**The volume per atom of crystals that contain calcium and the selection of a candidate**

The question here is which of 10 crystals that contain calcium has a volume per atom of 17.4 Å³, within 0.4 Å³. The volume per atom is calculated for one candidate at a time with PBE in GPAW. For all candidates, the known mean atomic mass is given in the following table.

```
candidate            mean atomic mass (u)
SrCaH4 (Pmn2_1)                        22
CsRbCaZnBr6 (F-43m)                    80
CaLi4CdSi2 (R-3m)                      30
CaTiBePb2 (P4/nmm)                    102
CaZrIr6Si4 (P6/mmm)                   116
Ca2ZrSnO6 (I4/m)                       39
BaCaHf2O6 (Fm-3m)                      63
SrCaFe4As4 (Cmmm)                      65
CaTi2PbO6 (Pmm2)                       44
CaFe2As2 (I4/mmm)                      60
```

The choice of the next candidate draws on earlier results for crystals that contain calcium: there, a higher mean atomic mass mostly accompanies a larger volume per atom.

For CsRbCaZnBr6, the first candidate, the volume per atom comes out as 34.0 Å³. With the value too high, CaLi4CdSi2 follows, having a lower mean atomic mass of 30 u. It gives 17.3 Å³. The tolerance is satisfied, which identifies this crystal as the one the search was looking for.